**Finding the share of Se replaced by S at which Na2MgSe2 (P-4m2) reaches a given mean nearest-neighbour distance**

The target is a mean nearest-neighbour distance of 2.647 Å for Na2MgSe2 (P-4m2), within 0.003 Å, and the setting to find is the share of Se replaced by S. The runs used PBEsol in VASP. The setup allows runs at 0, 25, 50, 75 and 100 % and at no other settings.

Starting at 75 % gives 2.638 Å. Too low. One point does not tell which way to move, so the next run is at 50 % and gives 2.654 Å. No setting reaches the target of 2.647 Å within the tolerance. The target lies between the results for 50 % and 75 %, which are neighbouring settings, but neither result is close enough. The closest is 50 %, at 2.654 Å. A straight line between the two results reaches 2.647 Å at about 61 %.